This search looks for a crystal with a defect formation energy of 3.444 eV, within 0.070 eV, among 10 oxygen vacancies in crystals that contain oxygen. The defect formation energy is calculated with PBE+D3(BJ) in CP2K, one candidate at a time. Each candidate has a maximum shift of a host atom from earlier calculations. These values are collected in the following table.

| candidate | crystal structure | defect | max. shift of a host atom (Å) |
|---|---|---|---|
| SiGeO4 | C222_1 | O vacancy (site 2 of 2), cell of 23 atoms | 0.4 |
| SiO2 | Pbcn | O vacancy, cell of 23 atoms | 0.1 |
| SiGe3O8 | C2 | O vacancy (site 3 of 4), cell of 23 atoms | 0.4 |
| RbKSn2O3 | R-3m | O vacancy, +1% biaxial strain in the (0001) plane, cell of 27 atoms | 0.3 |
| GeSnO4 | Cmmm | O vacancy (next to 1 Ge and 2 Sn), cell of 23 atoms | 0.2 |
| CuAuO | Cmme | O vacancy, cell of 23 atoms | 0.4 |
| Si2GeSnO8 | Cmmm | O vacancy (next to 1 Ge and 2 Si), cell of 23 atoms | 0.8 |
| In2CdO4 | spinel | O vacancy, cell of 27 atoms | 0.3 |
| Li2CdSiO4 | C2/m | O vacancy (5-fold site), −2.4% biaxial strain in the (001) plane, cell of 23 atoms | 0.8 |
| LiHO | – | O vacancy, sheet, cell of 23 atoms | 1.1 |

In earlier results for oxygen vacancies in crystals that contain oxygen, the maximum shift of a host atom and the defect formation energy mostly rise together. Candidates with a larger maximum shift of a host atom are therefore expected to have a higher defect formation energy. This guides the choice.

The first calculation is for the O vacancy in SiO2. The defect formation energy is 2.461 eV.

This result is too low. The next candidate therefore has a larger maximum shift of a host atom. It is the O vacancy in RbKSn2O3, with a maximum shift of a host atom of 0.3 Å. Its result is 3.721 eV.

The target is lower than this result. The next choice is the O vacancy in GeSnO4, whose maximum shift of a host atom is smaller, at 0.2 Å. It gives 3.467 eV.

The target of 3.444 eV is met by this crystal. The search stops after three runs.